Determination of the share of Ta replaced by V at which Ta2O5 (C2/c) attains a target mean nearest-neighbour distance

It was to be determined at which share of Ta replaced by V the mean nearest-neighbour distance of Ta2O5 (C2/c) comes to 1.8525 Å within 0.0100 Å. Calculations were performed with VASP at the BEEF-vdW level. Calculations can be performed only at the following settings: 0, 25, 50, 75 and 100 %.

The search was started at 0 %. The result was 1.9019 Å.

A value above the target was obtained in the first run, which used a setting at one end of the range. The search is therefore continued on the one remaining side, with 25 %. The result is 1.8467 Å.

The tolerance is met, and the search is concluded with two runs in total.